For Ba3Ti2SnO9 (Cmmm), the biaxial strain in the (010) plane is sought at which the mean nearest-neighbour distance equals 2.1700 Å within 0.0006 Å. All runs use rigid-ion Morse in LAMMPS. Calculations are available only at the following settings: -0.75, 0, +0.75 and +1.5 %.

The first run, at 0 %, gives 2.1625 Å. It is known that stretching a crystal usually moves its atoms apart. With the current value too low, the next run uses +1.5 % and yields 2.1704 Å. That result meets the target of 2.1700 Å within the tolerance, so no further runs are needed.